We wish to identify which of 16 films with (11-20) faces comes within 0.05 eV of an electron affinity of 4.72 eV. Each candidate is calculated separately in Quantum ESPRESSO with PBEsol.

Earlier calculations have already given the band gap of every candidate. These values are collected in the following table.

```
candidate,crystal structure,film,band gap (eV)
AlGa2SbP2(11-20),P3m1,8.0 Å,0.845
Al2PN(11-20),R3m,10.3 Å,0.736
HgTe(11-20),wurtzite,4.6 Å,1.633
Ga2In3As3P2(11-20),R3m,6.2 Å,0.370
HgCdTe2(11-20),–,"9 Å, Te at the surface",0.926
CdS(11-20),wurtzite,8.3 Å,1.838
Cd4HgSe4S(11-20),R3m,6.4 Å,1.277
MgZnCd2S4(11-20),P3m1,10.0 Å,2.064
Cd3TeSe2(11-20),P3m1,4.4 Å,1.889
Al2GaSbAs2(11-20),P3m1,4.1 Å,1.587
Al2AsP(11-20),R3m,7.9 Å,1.152
AlGa2In2As5(11-20),R3m,4.1 Å,1.570
La2SO2(11-20),P-3m1,6.0 Å,2.259
Ga3In2As5(11-20),R3m,4.1 Å,1.503
Al2B3As5(11-20),R3m,3.6 Å,1.476
Si3Ge(11-20),P3m1,"5.8 Å, H-capped",2.075
```

For films with (11-20) faces, earlier results suggest a simple rule: where the band gap is larger, the electron affinity is mostly smaller. We let this rule guide the search.

1. To begin with, we calculate MgZnCd2S4(11-20) and find an electron affinity of 3.95 eV.
2. We are below the target, so we look for a smaller band gap. The choice falls on Al2B3As5(11-20), with 1.476 eV, which gives 4.04 eV.
3. Because this is too low, the next run is for AlGa2SbP2(11-20), a crystal with a smaller band gap (0.845 eV). It yields 4.20 eV.
4. The result lies below the target. We therefore turn to Ga2In3As3P2(11-20), which has a smaller band gap of 0.370 eV, and obtain 4.71 eV.

This is the crystal we were looking for, and the search ends here after four runs.